For GaSBr (Pmmn), I searched for the strain along [010] under uniaxial stress that sets its band gap to 1.257 eV, within 0.005 eV, using LDA in Elk. The structures themselves come from an earlier relaxation with PBE+D3(BJ). The settings available to me were limited to -3.6, -2.4, -1.2 and 0 %.

My first run, at -3.6 %, gives 1.129 eV. Because I had started at an extreme setting and fallen short, there was only one direction left to go. I moved to -1.2 % and obtained 1.246 eV.

The last step helped but was not enough. Going on to 0 %, I obtained 1.272 eV. So the target of 1.257 eV cannot be hit with the settings on offer. It lies between the results for the neighbours -1.2 % and 0 %, neither within the tolerance. The best of the two is -1.2 %, with 1.246 eV. If the value changed in a straight line between them, it would reach the target at about -0.7 %.